At which strain along [1-100] under uniaxial stress does the volume per atom of WN2 (P-6m2) come to 9.48 Å³, within 0.01 Å³? I tried to answer this with r2SCAN calculations in the unnamed code. Only the following settings could be computed: -1, 0, +1 and +2 %.

I began with 0 %, which gives 9.52 Å³. So far the value was too high. It is well established that stretching a crystal usually gives it more volume, so the next setting to try was -1 %, and it gave 9.46 Å³. Neither -1 % nor 0 % comes close enough, even though these neighbouring settings bracket the target of 9.48 Å³. Of the two, -1 % gets nearer, with 9.46 Å³. Drawing a straight line between their results, I estimate the target would be reached at about -0.7 %.